For AlN (wurtzite), we seek the biaxial strain in the (0001) plane giving a volume per atom of 10.87 Å³, with a tolerance of 0.02 Å³, from r2SCAN calculations carried out in GPAW. Calculations are available only at 0, +1, +2 and +3 %.

At 0 %, the first calculation yields 10.45 Å³. The value so far is too low. Since stretching a crystal usually gives it more volume, the next run used +2 %, which gave 10.74 Å³.

A straight line through the last two runs reaches the target at about +2.9 %. The nearest available setting, +3 %, gives 10.88 Å³. With this, the search for 10.87 Å³ is complete after three runs.